Locating a crystal with a chosen band gap among crystals that contain silicon

Using HSE06@PBE in GPAW 26.7.0, we went through 15 crystals that contain silicon one candidate at a time, looking for one with a band gap of 4.016 eV, within 0.200 eV. We used structures that had previously been relaxed with PBE.

The mean atomic mass of each candidate is already available, as the following table shows.

```
candidate	mean atomic mass (u)
SiGeO4 (Fmmm)	27.5
Si2As2O (Cmc2_1)	44.4
Si2SnCO8 (C2)	26.2
Si5Ge (Imm2)	35.5
MgZn3Si2Ge2N8 (P1)	33.4
SiSnC2 (P-4m2)	42.7
ZrSiO4 (I4_1/a)	30.6
HfSi4C5 (P3m1)	35.1
Hf2SiGeO8 (Cmmm)	48.8
Si3Ge (C2/m)	39.2
In2Si2O7 (C2/m)	36.2
SiSn (wurtzite)	73.4
Si3SnO8 (Fmm2)	27.6
ZrSiO4 (C2)	30.6
Si9Sn (Cm)	37.1
```

We are guided by earlier results for crystals that contain silicon, in which a higher mean atomic mass mostly came with a smaller band gap.

1. The first candidate is Hf2SiGeO8, with a band gap of 3.306 eV.
2. This is too low, so we turn to a crystal with a lower mean atomic mass: Si2As2O, whose mean atomic mass is 44.4 u. It gives 1.836 eV.
3. The rule of thumb fails for Si2As2O, whose result moved away from the target. The mean atomic mass is clearly not all that counts, but we keep going. To bring the result up, we pick a crystal with a lower mean atomic mass, namely MgZn3Si2Ge2N8 (33.4 u), and obtain 4.134 eV.

This is close enough to 4.016 eV to satisfy the tolerance, and we take this crystal as the result.